# Search for a target maximum atomic spin moment in a set of films that contain chromium

This brief records a search among 10 films that contain chromium for a maximum atomic spin moment of 2.408 μB (tolerance 0.060 μB). Each candidate is calculated in turn with the unnamed plane-wave code at the PBEsol level. The table below lists the mean nearest-neighbour distance of each candidate, taken from previous calculations.

| candidate | crystal structure | film | mean nearest-neighbour distance (Å) |
|---|---|---|---|
| Hf2CrCN2(11-20) | P3m1 | 7.9 Å | 2.0457 |
| TaCrO4(110) | I4_1md | 9.3 Å | 1.8959 |
| Ti3CrN4(010) | C2/m | 7.4 Å | 1.9795 |
| Cr2Mo5B14(11-20) | – | 11 Å, Cr at the surface | 1.9212 |
| VCrAs2(110) | Pmc2_1 | 14.4 Å | 2.3779 |
| TiCr2S4(001) | C2/m | 15.8 Å | 2.3256 |
| CrFe2MoSi4(001) | – | 9 Å, Cr at the surface | 2.3493 |
| CrTe(11-20) | NiAs type | 4.0 Å | 2.6648 |
| VCr2As2I2(001) | C2/m | 12.2 Å | 2.5499 |
| Mn2CrFePd2Si2(110) | – | 8 Å, Cr at the surface | 2.4706 |

For films that contain chromium, previous results indicate that the maximum atomic spin moment is mostly larger where the mean nearest-neighbour distance is larger. The choice of candidates is guided accordingly. The first candidate is CrFe2MoSi4(001), with a maximum atomic spin moment of 2.554 μB. The result is too high, so a crystal with a smaller mean nearest-neighbour distance is taken next: TiCr2S4(001), with a mean nearest-neighbour distance of 2.3256 Å. It gives 2.397 μB. This crystal therefore meets the requirement, and the search concludes after two runs.